**The pressure needed for a given volume per atom of SrS (rock salt)**

To find the pressure at which SrS (rock salt) has a volume per atom of 24.59 Å³ within 0.20 Å³, runs at several settings are calculated with PBE in Quantum ESPRESSO. Calculations are available only at 0, 2, 4, 6 and 8 GPa.

Starting at 0 GPa, the result is 27.77 Å³. The value found up to this point is too high. Pressure lowers the volume per atom, so the search moves to 2 GPa, where the result is 26.73 Å³.

A linear estimate from the two latest runs gives about 6.1 GPa. Running at 6 GPa, the closest available setting, yields 25.13 Å³. On a straight line through the last two runs, the target falls at roughly 7.3 GPa. The next run is therefore at 8 GPa, which gives 24.49 Å³. The target is reached within the tolerance, and the search finishes here.

All the runs described above are collected in the following table, in the order they were carried out.

```
pressure (GPa)  volume per atom (Å³)
0                              27.77
2                              26.73
6                              25.13
8                              24.49
```